This search concerns Li3Sb (Fm-3m). We want its distance to the site's neighbours to come to 2.9386 Å, within 0.0080 Å, by choosing the share of Li replaced by Pb. Each setting is calculated with PBE in CP2K 2026.2. The runs are limited to 0, 4.17, 8.33 and 16.67 %.

A first run at 16.67 % gives 3.0103 Å. The first run was made at an extreme setting. Its result was too high. That leaves only the settings on one side. The next choice is 4.17 %, which gives 2.9334 Å. The value lies within the tolerance. We stop after two runs. To hit exactly 2.9386 Å, the setting would be about 5.02 %. This follows from interpolation between the runs.